The aim was to find which of 10 crystals of two elements has a minimum direct gap of 3.37 eV to within 0.30 eV. Candidates were calculated one after another with GPAW at the GLLB-SC level. Prior to these calculations, all structures were relaxed at the LDA level. Values of the mean atomic mass, available for all candidates beforehand, are collected below.

| candidate | structure | mean atomic mass (u) |
|---|---|---|
| PbSe | rock salt | 143.09 |
| ZnO | wurtzite | 40.69 |
| SiO2 | P3_121 | 20.03 |
| Al2O3 | C2/m | 20.39 |
| SiO2 | P4_2/mnm | 20.03 |
| TiO2 | C2/m | 26.62 |
| Ge3N4 | P6_3/m | 39.13 |
| SnO2 | rutile | 50.24 |
| GaSb | zinc blende | 95.74 |
| FeS2 | Pa-3 | 39.99 |

Candidates were selected with the help of earlier results for crystals of two elements, which show that a higher mean atomic mass mostly coincides with a smaller minimum direct gap.

1. The calculation for Ge3N4, chosen as the first candidate, yielded 3.96 eV.
2. This result is too high, so a crystal with a higher mean atomic mass was chosen next: SnO2, whose mean atomic mass is 50.24 u. It gave 3.34 eV.

This crystal is therefore the one that was sought, and the search was ended.